### Determination of the strain along [0001] under uniaxial stress at which AlGaInN3 (P3m1) attains a specified minimum direct gap

The aim is a minimum direct gap of 1.69 eV (tolerance 0.02 eV) for AlGaInN3 (P3m1), to be reached by adjusting the strain along [0001] under uniaxial stress. All runs are carried out with GPAW 26.7.0 at the GLLB-SC level. Structural relaxation was carried out in advance with PBEsol. Only the settings -2.4, -1.2, 0, +1.2 and +2.4 % can be used for runs.

The first run, at 0 %, gives 1.80 eV. As the result is too high and a single run does not indicate the direction, a second calculation is performed at −1.2 %, yielding 1.90 eV. A linear estimate from the last two results places the target near +1.3 %. The closest setting available is +1.2 %, which yields 1.68 eV. The target of 1.69 eV is thus reached within the tolerance, and the search ends here.